For Ti4VCN4 (R3m), the question was which biaxial strain in the (0001) plane would bring the volume per atom to 9.716 Å³, within 0.010 Å³. Runs with PBE in VASP were made to settle it. Runs could be carried out only at -0.75, 0, +0.75 and +1.5 %, so the search was restricted to these settings.

We began at 0 % and obtained 9.526 Å³. At this stage the value was too low. It is known that stretching a crystal usually gives it more volume. The search therefore continued with +0.75 %, and the result was 9.622 Å³. From the last two runs, a linear estimate put the target at about +1.48 %. The nearest setting we could use was +1.5 %. It gave 9.719 Å³. The result was close enough to 9.716 Å³, within the tolerance, and the search stopped here.